Screening crystals of three elements for a target band gap

The workflow calculates the band gap of 11 crystals of three elements, one at a time. It stops when a result lies within 0.08 eV of 0.35 eV. The calculations use PBE+D3(BJ) in GPAW 26.7.0. PBE was used for an earlier relaxation of the crystal structures.

Each candidate's mean atomic mass is available before the search starts. The values are as follows.

```
candidate  structure  mean atomic mass (u)
CaCu2O2     I4_1/amd                    40
Ga2AsP         P-4m2                    61
Be2TeSe        P-4m2                    56
Cs2PbCl6       Fm-3m                    76
NaAuF4        I4/mcm                    49
CuAuSn        I4/mmm                   126
Ca2Hg3Si        R-3m                   118
Cd3HgS4         P3m1                    83
Sn2CO6          C222                    38
Zn7HgS8           Pm                    57
AlGa3Sb4        P3m1                    90
```

Earlier results cover crystals of three elements. They show that a higher mean atomic mass mostly comes with a smaller band gap. The workflow uses this to pick candidates.

The search begins with Be2TeSe, which gives a band gap of 1.90 eV. This result is too high. The next candidate therefore has a higher mean atomic mass. It is Ca2Hg3Si, with a mean atomic mass of 118 u. Its result is 0.00 eV. The value is too low. Cd3HgS4 is calculated next, because its mean atomic mass of 83 u is lower. The result is 0.56 eV. From the two latest results, a linear estimate puts the target at a mean atomic mass of 96 u. The next candidate is AlGa3Sb4, whose mean atomic mass is 90 u. The calculation gives 0.00 eV. The interval for the wanted mean atomic mass is now bounded by 83 u and 90 u. This interval follows from the results so far and the search rule. No untried candidate lies inside it, so the search ends here. In total, four runs were made. The nearest value came from Cd3HgS4, at 0.56 eV.